## Finding the biaxial strain in the (10-10) plane that gives CdSe (wurtzite) a chosen phonon-limited hole mobility at 300 K normal to the strained plane

The biaxial strain in the (10-10) plane is varied until the phonon-limited hole mobility at 300 K normal to the strained plane of CdSe (wurtzite), calculated with r2SCAN in VASP 6.6.1, lies within 3 cm²/(V s) of 68 cm²/(V s). For the mobility, the bands were fitted to HSE06 in VASP, and the electron–phonon couplings come from a GGA in Quantum ESPRESSO. The choice is limited to -1, 0, +1 and +2 %, since runs are possible only there.

The first result, at -1 %, is 33 cm²/(V s). Too low at the end of the range: the first run leaves only one side to search. Running 0 % next gives 40 cm²/(V s). Continuing in the same direction, a run at +1 % gives 67 cm²/(V s). This meets the target of 68 cm²/(V s) within the tolerance after three runs.

The complete set of runs, in chronological order, is given in the table.

```
strain (%)  phonon-limited hole mobility at 300 K normal to the strained plane (cm²/(V s))
-1                                                                                      33
0                                                                                       40
1                                                                                       67
```